Calculations with r2SCAN+rVV10 in VASP 6.6.1 are used to find, among 11 crystals of space group P3m1, one whose effective hole mass equals 1.993 mₑ within 0.020 mₑ. One candidate is calculated at a time. Before the present calculations, each structure was relaxed with PBEsol.

Each candidate's band gap has already been calculated. The values are given in the table below.

```
candidate,band gap (eV)
AlIn2AsP2,1.5
In4AsP3,0.8
AlGa5N6,2.6
Al5GaN6,4.0
GaInP2,1.0
YScN2,0.3
ScGaN2,1.3
LaScO3,4.0
AlGa5As6,1.0
ScInN2,1.6
AlGa2AsP2,1.7
```

Among crystals of space group P3m1, a larger band gap has mostly gone with a larger effective hole mass in earlier results, and the search uses this as a guide.

1. ScGaN2 is taken first. Its effective hole mass comes out as 0.672 mₑ.
2. Too low, so the search moves to a larger band gap. LaScO3, with 4.0 eV, gives 1.984 mₑ.

This value lies within the tolerance, which identifies the crystal sought. The search stops after two runs.